Target: minimum direct gap = 1.2 eV ± 0.1 eV. Candidates: 14 crystals that contain antimony. Method: rVV10 in VASP 6.6.1, one candidate per run.

The table lists the formation energy of each candidate as obtained in earlier calculations.

| candidate | formation energy (eV/atom) |
|---|---|
| GeSb2Te4 (R-3m) | -0.12 |
| GeSb2S4 (R3m) | -0.34 |
| GeBiSb3Te7 (P3m1) | -0.14 |
| SnBiSbS4 (R3m) | -0.47 |
| ScGeSbTe4 (R3m) | -0.28 |
| GeBiSb3S7 (P3m1) | -0.39 |
| In3GeSbS7 (P3m1) | -0.54 |
| AlSb (zinc blende) | -0.18 |
| BiSbAs2O8 (Pm) | -1.39 |
| InBi2SbS6 (R3m) | -0.49 |
| Sc3GeSbS7 (P3m1) | -1.38 |
| ScGe2SbS5 (P3m1) | -0.82 |
| InGe2SbSe5 (P3m1) | -0.32 |
| ScGe2SbSe5 (P3m1) | -0.64 |

For crystals that contain antimony, earlier results indicate that the minimum direct gap is mostly smaller where the formation energy is higher. The search uses this as a guide.

1. The first run, on SnBiSbS4, yields 0.5 eV.
2. The result falls short of the target. The next candidate has a lower formation energy: ScGe2SbS5 (-0.82 eV/atom), giving 0.9 eV.
3. The value is below the target, which calls for a lower formation energy. Sc3GeSbS7, at -1.38 eV/atom, gives 1.2 eV.

With this result the crystal matches the target of 1.2 eV within the tolerance, and the search stops.